**Adjusting the mean nearest-neighbour distance of ZrTiTa2Si2 (Amm2) by varying the pressure**

For ZrTiTa2Si2 (Amm2), the pressure is to be found at which the mean nearest-neighbour distance comes to 2.593 Å ± 0.002 Å. Each setting is calculated with r2SCAN in VASP 6.6.1. Calculations are available only at the following settings: 0, 3, 6, 9 and 12 GPa.

Run 1 is made at 0 GPa. It gives 2.602 Å. The value so far is too high. Since pressure usually brings the atoms closer together, the next run moves to 6 GPa, which gives 2.583 Å.

The last two runs, joined by a straight line, point to roughly 2.8 GPa. The closest setting that can be used is 3 GPa, and it yields 2.592 Å. The result lies close enough to the target of 2.593 Å, and the search stops after three runs.